The aim was to find the share of Ru replaced by Fe at which the distance to the site's neighbours of CoNiRu2 (Pmmm) reached 2.5633 Å within 0.0005 Å. This was determined from SevenNet-0 calculations in SevenNet. The grid of settings comprised 0, 6.25, 12.5 and 25 % only.

The initial setting was 12.5 %, giving 2.5616 Å.
Since the value was below the target and one run gave no indication of direction, a second calculation was performed at 6.25 %, yielding 2.5643 Å.
The search ended without a suitable setting. The results for the neighbouring settings 6.25 % and 12.5 % bracketed the target of 2.5633 Å, yet both lay outside the tolerance. Of the two, 6.25 % came closest, giving 2.5643 Å, and a straight line between them reached the target at roughly 8.6 %.